# Finding the pressure that gives GaAs (wurtzite) the desired lattice parameter c

The aim here is to find the pressure at which the lattice parameter c of GaAs (wurtzite) reaches 6.4950 Å within 0.0080 Å, using PET-OMAD-S calculations in UPET 0.3.1. Runs are available at 0, 1.5, 3, 4.5 and 6 GPa and at no other settings, which means the setting in question can only be one of these.

A first calculation at 1.5 GPa yields 6.5404 Å.

It is known that pressure usually shortens the lattice parameters. With the current value too high, this pointed the search toward 3 GPa, and the run there gave 6.4970 Å. With 6.4970 Å at 3 GPa, the target of 6.4950 Å is met, after two runs in total.